The task: find the biaxial strain in the (001) plane at which HfSiC2 (P-4m2) has an elastic constant C33 of 301 GPa, to within 3 GPa. Each run is a PBEsol calculation in Quantum ESPRESSO 7.5. The choice is limited to -0.75, 0, +0.75 and +1.5 %, the only settings at which runs can be made.

The first run, at 0 %, gives 281 GPa. This is below the target, but one point does not give a direction. A second run at -0.75 % gives 299 GPa. This meets the target within the tolerance, and the search ends.